The task is to find the pressure at which CuSe (P6_3/mmc) has a mean nearest-neighbour distance of 2.3234 Å, to within 0.0040 Å. Calculations with PET-OMAD-S, run in UPET, are used for this. The admissible settings are 0, 2.5, 5 and 10 GPa, and no values between them are computed.

A first calculation at 0 GPa gives 2.3434 Å. So far the value is too high. It is known that pressure usually brings the atoms closer together. The search therefore moves to 2.5 GPa, with the result 2.3206 Å.

This is within the tolerance, so the search ends. Linear interpolation between the runs places the exact value 2.3234 Å at roughly 2.19 GPa.